The search here runs through 9 films that contain rubidium, looking for an ionisation energy of 5.44 eV within 0.07 eV. Each candidate is calculated in turn with PBEsol, using VASP.

Each candidate's band gap has been calculated before, and the values are listed below.

```
candidate       crystal structure    film  band gap (eV)
Rb4PdPtC4(010)               C2/m   5.3 Å            0.8
RbSn3(0001)              P6_3/mmc  10.7 Å            0.3
RbLiSe(100)                P4/nmm  11.4 Å            2.1
Rb2CaH4(001)               I4/mmm   7.3 Å            2.9
RbLiF2(001)                  C2/c  11.6 Å            5.2
Rb2Se3(110)                Cmc2_1  12.5 Å            0.9
RbGdSe2(11-20)               R-3m   4.2 Å            1.8
RbInS2(110)                 I-42d  10.4 Å            2.1
RbCl(110)               CsCl type   8.2 Å            4.2
```

For films that contain rubidium, earlier calculations suggest that the ionisation energy is mostly higher when the band gap is larger. The choice of candidates follows that trend. The first candidate is Rb4PdPtC4(010), and its ionisation energy comes out as 1.41 eV. To bring the value up, a crystal with a larger band gap is chosen: RbLiF2(001), at 5.2 eV. It gives 6.06 eV. Joining the last two results with a straight line points to a band gap of roughly 4.6 eV. That makes RbCl(110), with 4.2 eV, the next choice. It returns 5.46 eV. This is the crystal the search was looking for, found after three runs.